Which strain along [001] under uniaxial stress gives WMoO6 (Cmm2) a minimum direct gap of 1.827 eV? A deviation of up to 0.030 eV is accepted. The minimum direct gap is calculated with r2SCAN in GPAW. The available settings are -3, -1.5, 0, +1.5 and +3 %. No others can be computed.

Start at 0 %. This gives 1.444 eV.
That is too low. One run does not show which way to go, so we try +3 %. This gives 1.167 eV.
By a linear estimate, the target lies at about -4.1 %. The closest available setting is -3 %, and it gives 1.825 eV.
The target is met at -3 %, with 1.825 eV. That took three runs in total.